### Tuning the mean nearest-neighbour distance of Sr3Ti2RuO9 (P4/mmm) by biaxial strain in the (001) plane

At which biaxial strain in the (001) plane does the mean nearest-neighbour distance of Sr3Ti2RuO9 (P4/mmm) reach 2.123 Å, within 0.001 Å? r2SCAN calculations in the unnamed code are used to find out. Runs are restricted to 0, +0.75, +1.5 and +2.25 %, with no intermediate settings possible.

Starting from 0 % gives 2.110 Å. The value so far is too low. Since stretching a crystal usually moves its atoms apart, the next run uses +0.75 %, which gives 2.115 Å. A straight line through the last two results puts the target near +1.95 %. We run the nearest available setting, +2.25 %, and get 2.123 Å. The tolerance is met, and the search concludes.

The runs, in the order in which they were made:

\begin{tabular}{lr}
\hline
strain (\%) & mean nearest-neighbour distance (Å) \\
\hline
0 & 2.110 \\
0.75 & 2.115 \\
2.25 & 2.123 \\
\hline
\end{tabular}